The question is which of 17 crystals of space group Pmn2_1 that contain germanium has a longitudinal speed of sound of 4.86 km/s, within 0.08 km/s. The longitudinal speed of sound is calculated with PET-OMat-S in UPET 0.3.1, one candidate at a time.

Below is the mean atomic mass of each candidate, which is already known.

```
candidate	mean atomic mass (u)
NiPdGe2	78
NiIrSiGe	88
FeNiGe2	65
TiNiGePb	97
TiCoGe2	63
Ni4SiGe3	60
AuPdGe2	112
NiIrGe2	99
IrGeP	99
Pd2SiGe	78
TiIrGe2	96
NiIrGe	108
NiPtSiGe	89
TiVNiGe	58
Ni2SiGe	55
CoPdGe2	78
Ti2CoNiGe2	60
```

Earlier results for crystals of space group Pmn2_1 that contain germanium show that those with a higher mean atomic mass mostly have a lower longitudinal speed of sound. I used this to choose the candidates.

The first candidate is AuPdGe2, with a longitudinal speed of sound of 3.54 km/s. The value is too low, so a lower mean atomic mass is needed. Pd2SiGe, at 78 u, gives 4.86 km/s. That meets the target of 4.86 km/s, and the search stops after two runs.